**Volume per atom of LaPd2P2 (I4/mmm) as a function of biaxial strain in the (001) plane**

This section searches for the biaxial strain in the (001) plane that gives LaPd2P2 (I4/mmm) a volume per atom of 17.861 Å³, with a tolerance of 0.030 Å³. All runs use r2SCAN, as implemented in VASP. Calculations are available only at 0, +1.2, +2.4 and +3.6 %.

A first calculation at +3.6 % gives 18.251 Å³.

So far the value is too high. The next setting, +1.2 %, is chosen on the side indicated by the fact that stretching a crystal usually gives it more volume, and it gives 17.841 Å³.

This meets the target of 17.861 Å³ within the tolerance, and no further runs are needed.

Exactly 17.861 Å³ would require about +1.32 %, as interpolation between the runs shows.